# Finding the biaxial strain in the (0001) plane that gives KAlSiO4 (P6_3) a chosen band gap

GLLB-SC calculations in GPAW 26.7.0 are used to find the biaxial strain in the (0001) plane at which the band gap of KAlSiO4 (P6_3) equals 8.674 eV to within 0.020 eV. The crystal structures used here had been relaxed beforehand with PBEsol. Runs are available at -2, -1, 0, +1 and +2 % and at no other settings.

The first run, at -2 %, gives 8.799 eV. With the first run at a limit of the range and its value too high, the remaining choices all lie on one side. The run at 0 % yields 8.645 eV. The target lies between the results at -2 % and 0 %, so the next run is at -1 %, between them. It gives 8.726 eV. We therefore have to stop without a setting that meets the target. The results for -1 % and 0 % bracket the target of 8.674 eV, but both miss the tolerance. 0 % comes closest, giving 8.645 eV. A straight line between the two results crosses the target at about -0.4 %.

For reference, the runs are listed below in the order in which they were made.

\begin{tabular}{lr}
\hline
strain (\%) & band gap (eV) \\
\hline
-2 & 8.799 \\
0 & 8.645 \\
-1 & 8.726 \\
\hline
\end{tabular}